For LuNiBi (half-Heusler), the biaxial strain in the (001) plane is sought at which the mean nearest-neighbour distance comes to 2.726 Å, within 0.001 Å. Each run is a calculation with PBEsol in VASP. The set of settings at which calculations were possible is limited to -1.5, -1, -0.5 and 0 %.

A first run is made at 0 %, giving 2.733 Å.

The search has so far produced a value that is too high. As stretching a crystal usually moves its atoms apart, the next run is made at -0.5 %, which returns 2.726 Å.

This lies within the tolerance around the target of 2.726 Å, and the search ends after two runs.